Finding the biaxial strain in the (001) plane at which TaNb3C2N2 (I4/mmm) reaches a given volume per atom

Using r2SCAN in VASP 6.6.1, we search for the biaxial strain in the (001) plane at which the volume per atom of TaNb3C2N2 (I4/mmm) lies within 0.010 Å³ of 10.878 Å³. We are restricted to the settings -1.5, -1, -0.5 and 0 %, and no other runs can be performed.

We begin at 0 % and obtain 10.963 Å³. At this stage the value is too high. It is known that stretching a crystal usually gives it more volume, and so the setting −1 % should bring the value closer to the target. The run gives 10.789 Å³.

The straight line through the two latest runs meets the target at about −0.49 %. Taking the nearest available setting, −0.5 %, we find 10.877 Å³. Since this is close enough to the target of 10.878 Å³, no further runs are needed.